Crystals that contain iodine: picking a crystal with the desired band gap

The target is a band gap of 2.05 eV, with a tolerance of 0.20 eV, among 15 crystals that contain iodine. Each candidate is calculated separately with PBEsol in VASP.

Earlier calculations already provide the volume per atom of all candidates:

\begin{tabular}{lr}
\hline
candidate & volume per atom (Å³) \\
\hline
NaHI (P4/nmm) & 20.92 \\
ScGaI6 (P-1) & 40.20 \\
CaAgI (P4/nmm) & 29.04 \\
AgI (zinc blende) & 33.50 \\
H2CI2 (Fmm2) & 21.53 \\
CuI (NiAs type) & 22.22 \\
AgI (Imm2) & 33.54 \\
PbTeI6 (Cm) & 37.55 \\
KI (P6\_3/mmc) & 54.01 \\
CsI (Pm) & 47.62 \\
MgI (P4/nmm) & 33.36 \\
ZrPbI6 (C2) & 42.84 \\
PbI2 (CdI2 type) & 41.79 \\
CsI (CsCl type) & 45.97 \\
MgI (wurtzite) & 33.86 \\
\hline
\end{tabular}

For crystals that contain iodine, earlier results link a larger volume per atom to a larger band gap in most cases. This is used to pick the next candidate.

First up is CuI. Its band gap comes out at 0.51 eV.

The result is below the target, so I moved to a crystal with a larger volume per atom, namely MgI (P4/nmm) at 33.36 Å³. It gives 0.00 eV.

The value for MgI (P4/nmm) went away from the target despite its volume per atom, so that property alone does not settle it. The search goes on from here. Since the value falls short, a candidate with a larger volume per atom comes next. That is CsI (CsCl type) (45.97 Å³), which gives 3.84 eV.

A linear estimate from the last two points places the target near a volume per atom of 40.09 Å³. The nearest candidate left is ScGaI6 (40.20 Å³), which gives 1.24 eV.

A straight line through the last two results puts the target at a volume per atom of about 42.00 Å³. Of the remaining candidates, PbI2 comes closest with 41.79 Å³, and it gives 2.12 eV.

That is within the tolerance, so this crystal is the one being looked for.